Exercise: choosing from crystals of four elements by effective hole mass

The target was an effective hole mass of 0.30 mₑ, with a tolerance of 0.04 mₑ, and the candidates were 9 crystals of four elements. Each run used PBE+D3(BJ) in the unnamed plane-wave code and covered a single candidate. Earlier calculations had given the minimum direct gap for every candidate. These values are collected in the following table.

| candidate | structure | minimum direct gap (eV) |
|---|---|---|
| LiH3CS3 | Pna2_1 | 2.447 |
| WMo3Se6S2 | Cm | 1.208 |
| ZrSn2SeS5 | P3m1 | 1.094 |
| W2MoSe2S4 | Cm | 1.524 |
| ZrHf2Se4S2 | Cm | 0.599 |
| SrHgPBr | Pmm2 | 0.927 |
| Ga6TeSe3S2 | Cm | 0.888 |
| SrPbAsBr | Pmm2 | 1.108 |
| W2Mo2TeSe7 | P3m1 | 0.981 |

The choice was guided by earlier results for crystals of four elements: among them, a larger minimum direct gap mostly came with a larger effective hole mass.

A first run was made for LiH3CS3, giving 2.57 mₑ. The last value exceeded the target, so Ga6TeSe3S2, with its smaller minimum direct gap of 0.888 eV, was calculated next, giving 0.27 mₑ. The result was within the tolerance of the target, which identified this crystal as the one sought.